### Finding a crystal with a target shear modulus among crystals that contain strontium

The task is to find which of 9 crystals that contain strontium reaches a shear modulus of 14.1 GPa ±3.0 GPa. Candidates are run one by one with PBEsol in VASP.

Here are the candidates with their volume per atom, taken from earlier calculations:

| candidate | structure | volume per atom (Å³) |
|---|---|---|
| SrGaGeH | P3m1 | 18.58 |
| Sr2HfGeO6 | Fm-3m | 12.23 |
| K2SrNb2O7 | I4/mmm | 14.24 |
| SrCa2AsN | P4/mmm | 22.58 |
| Sr2NbSnO6 | P4/mmm | 13.38 |
| SrPtTeO6 | P312 | 14.19 |
| Sr2Mg3As2O2 | I4/mmm | 18.46 |
| Sr2MnFeO6 | P4/mmm | 10.93 |
| SrCd2Bi2 | P-3m1 | 31.59 |

For crystals that contain strontium, previous calculations show volume per atom and shear modulus mostly moving in opposite directions: a larger volume per atom, a lower shear modulus. The choice follows from that.

1. SrPtTeO6 goes first and gives a shear modulus of 45.9 GPa.
2. Too high. A larger volume per atom should help, so SrCa2AsN (22.58 Å³) comes next and yields 49.9 GPa.
3. That went against the rule of thumb: SrCa2AsN is further from the target, so more than the volume per atom matters. Since the value is too high, the next candidate is SrCd2Bi2, whose volume per atom is larger (31.59 Å³). Result: 12.1 GPa.

That is the one, so no further candidates need to be checked.